### Search over biaxial strain in the (001) plane for a target density in WMoN2 (Cc)

Using SevenNet-0 in SevenNet, the biaxial strain in the (001) plane is varied until the density of WMoN2 (Cc) lies within 0.04 g/cm³ of 12.40 g/cm³. Only the settings -3, -2, -1 and 0 % were available for the runs.

With the setting at 0 %, the first result is 12.32 g/cm³.

It is known that stretching a crystal usually lowers its density. With the current value too low, this points to −1 %, and the result there is 12.50 g/cm³. No available setting reaches the target of 12.40 g/cm³ within the tolerance. It lies between the results for the neighbouring settings −1 % and 0 %, but neither comes close enough. The closest is 0 %, with 12.32 g/cm³, and a straight line between the two results reaches 12.40 g/cm³ at about −0.4 %.